The aim is to find, among 12 crystals of space group Pmn2_1, a crystal whose mean nearest-neighbour distance is 2.4867 Å to within 0.0300 Å. Candidates were calculated one after another using r2SCAN in the unnamed plane-wave code. Each candidate is listed below together with its known mean atomic mass.

```json
[
  {"candidate": "V2RuWO10", "mean atomic mass (u)": 39},
  {"candidate": "ZrTiO4", "mean atomic mass (u)": 34},
  {"candidate": "HfPtSi2", "mean atomic mass (u)": 107},
  {"candidate": "Ga2SbAs", "mean atomic mass (u)": 84},
  {"candidate": "InHO2", "mean atomic mass (u)": 37},
  {"candidate": "AlInAs2", "mean atomic mass (u)": 73},
  {"candidate": "PdPtSi2", "mean atomic mass (u)": 89},
  {"candidate": "InNiPdSb", "mean atomic mass (u)": 100},
  {"candidate": "GaCoCuAs", "mean atomic mass (u)": 67},
  {"candidate": "AlNi2As", "mean atomic mass (u)": 55},
  {"candidate": "TiNiSi2", "mean atomic mass (u)": 41},
  {"candidate": "Zn2SeS", "mean atomic mass (u)": 60}
]
```

The selection is guided by earlier results for crystals of space group Pmn2_1: in these, a higher mean atomic mass mostly goes with a larger mean nearest-neighbour distance.

1. A first calculation on TiNiSi2 yields 2.4036 Å.
2. The value lies below the target. AlNi2As, whose mean atomic mass is higher at 55 u, is therefore calculated next and gives 2.3422 Å.
3. Against the rule of thumb, AlNi2As takes the result further from the target. This indicates that the mean atomic mass does not account for everything, and the search is continued. The next candidate is GaCoCuAs, selected for its higher mean atomic mass of 67 u, since the previous value was too low. Its result is 2.3270 Å.
4. The result for GaCoCuAs does not follow the expected trend and moves away from the target. The mean atomic mass is therefore only a partial guide, and further candidates are considered. As the result falls short of the target, the search moves to a higher mean atomic mass. The next candidate, AlInAs2 (73 u), yields 2.4951 Å.

This is the crystal that was looked for, and the search concludes after four runs.